For Na2MgC2O6 (R-3), the question is which pressure gives a density of 2.91 g/cm³, with a tolerance of 0.01 g/cm³. The runs use PBE in the unnamed plane-wave code. Calculations are available only at 0, 2.5, 5 and 7.5 GPa.

A first run at 5 GPa yields 2.82 g/cm³. So far the value is too low. It is known that pressure raises the density, and this points to 7.5 GPa as the next setting. The calculation there gives 2.90 g/cm³. Since the value is now within the tolerance, no further runs are needed. The search took two runs in all.